The search covers 12 crystals that contain silicon. Target: a bulk modulus of 37 GPa, within 7 GPa. Each run is one PET-OMAD-S+D3(BJ) calculation in UPET 0.3.1 for one candidate.

We already know the volume per atom of every candidate from earlier calculations. Here they are.

| candidate | structure | volume per atom (Å³) |
|---|---|---|
| Si4SnC5 | R3m | 11.2 |
| Hf2SiN4 | I-42d | 11.9 |
| Zn2SiSnN4 | Pc | 11.5 |
| Zr3HfSi4Se4 | I4mm | 17.2 |
| SiGeSe2S2 | P1 | 22.4 |
| Ti2Pt2SiGe | P-4m2 | 16.4 |
| NaAlSi2N4 | I-4 | 10.2 |
| SiGe4SnN8 | Pm | 12.3 |
| Si5PbC6 | P31m | 11.2 |
| Zn4SiGeSn2N8 | P1 | 11.8 |
| W2MoSi6 | C222 | 12.9 |
| TiSi3C4 | R3m | 10.8 |

We use a trend from earlier results. In crystals that contain silicon, the bulk modulus is mostly lower when the volume per atom is larger. First candidate: Zn2SiSnN4. Result: 176 GPa. The result is above the target. Next: a crystal with a larger volume per atom, namely Zr3HfSi4Se4 (17.2 Å³). Result: 124 GPa. This is too high. So the next crystal should have a larger volume per atom. We take SiGeSe2S2, with volume per atom 22.4 Å³. It gives 26 GPa. The search ends here without a match. The results so far and the search rule place the wanted volume per atom between 17.2 Å³ and 22.4 Å³. No untried candidate falls in that range. The closest result is that of SiGeSe2S2, at 26 GPa.